For Pd6SiGe2 (P-62m), the volume per atom depends on the biaxial strain in the (0001) plane. The search seeks a volume per atom of 15.177 Å³, within 0.006 Å³. The calculations use VASP with PBE. Runs can be made at 0, +1.2, +2.4 and +3.6 % only.

The search starts at +1.2 %. This gives 15.146 Å³. The last result was too low. In general, stretching a crystal usually gives it more volume. This led to +3.6 % as the next setting, with a result of 15.177 Å³. The value is within the tolerance of the target, so the search stopped.